Exercise: the thickness of a film with (110) faces that gives CdCN2 (I-42d) a chosen mean nearest-neighbour distance

Find the thickness of a film with (110) faces at which CdCN2 (I-42d) has a mean nearest-neighbour distance of 1.4579 Å, within 0.0010 Å. The runs use WC in SIESTA 5.4.2. We may compute the crystal at 3.4, 6.9, 10.3 and 13.8 Å and at no other setting.

Run 1, at 13.8 Å, gives 1.4766 Å. An end setting was used first and its value is too high. Only one side is left to search, and 6.9 Å comes next, with 1.4712 Å. Right direction, but not far enough. Going on to 3.4 Å gives 1.4575 Å. The result meets the target 1.4579 Å within the tolerance, so no further run is needed.